Finding the share of As replaced by Sb that gives In2AsP (P3m1) a chosen mean nearest-neighbour distance

The task is to find the share of As replaced by Sb at which the mean nearest-neighbour distance of In2AsP (P3m1) reaches 2.564 Å, within 0.002 Å. We answer this with PET-OMAD-S+D3(BJ) calculations in UPET. In this workflow the setting can take the values 0, 33.3, 66.7 and 100 % and nothing in between.

We start at 0 % and obtain 2.546 Å.

With the first result too low and the first setting already at the edge of the range, there is only one direction left to search. Running 33.3 % next gives 2.563 Å.

The value of 2.563 Å at 33.3 % lies within the tolerance, so we stop here. It took two runs to reach 2.564 Å.